# Search over the pressure for a target volume per atom of Co2NiRuSi8 (Cm)

The aim of this part was to find the pressure at which the volume per atom of Co2NiRuSi8 (Cm) reached 12.533 Å³, within 0.040 Å³. To answer this, calculations were run with PBEsol in GPAW. Because runs were possible at 0, 4, 8 and 12 GPa only, the search was restricted to this set of settings.

The first setting tried was 8 GPa, and the result was 12.723 Å³.
At this point the value was too high. From physics, pressure lowers the volume per atom. Following this, 12 GPa was run next and gave 12.507 Å³.
This met the target of 12.533 Å³ within the tolerance, so the search was complete.